We search among 10 crystals of space group P4/mmm for one with a minimum direct gap of 1.87 eV within 0.10 eV, computing one candidate after the other with PBE+U in VASP. The structures come from a prior relaxation with r2SCAN.

The mean atomic mass is known beforehand for every candidate, as the table shows.

```
candidate,mean atomic mass (u)
BaSn2PbO6,67.8
TiPbSO2,63.8
Sr2HfTiO6,49.8
TiPbSeO2,73.2
BaZr2PbO6,62.3
SrCaTi2O6,31.9
SrCaHf2O6,58.1
SrCaZr2O6,40.6
SrCaSn2O6,46.1
BaTi2PbO6,53.6
```

To choose candidates, we use a trend from earlier results: among crystals of space group P4/mmm, a higher mean atomic mass mostly comes with a smaller minimum direct gap. We start with SrCaSn2O6, which gives 2.60 eV. Since the value is too high, we choose Sr2HfTiO6, with a higher mean atomic mass of 49.8 u, and obtain 2.85 eV. With Sr2HfTiO6, the value moves the wrong way, which shows that the mean atomic mass is not the only factor. We keep searching. Since the value is too high, we choose SrCaHf2O6, with a higher mean atomic mass of 58.1 u, and obtain 4.05 eV. This result for SrCaHf2O6 departs from the target despite its mean atomic mass, so the rule of thumb has limits. The search goes on. Since the value is too high, we choose TiPbSeO2, with a higher mean atomic mass of 73.2 u, and obtain 0.27 eV. A straight line through the last two results places the target at a mean atomic mass of about 66.8 u. Among the remaining candidates, BaSn2PbO6 comes nearest, with 67.8 u, and gives 1.87 eV. This meets the target 1.87 eV, so this crystal is the one we look for. The search ends after five runs.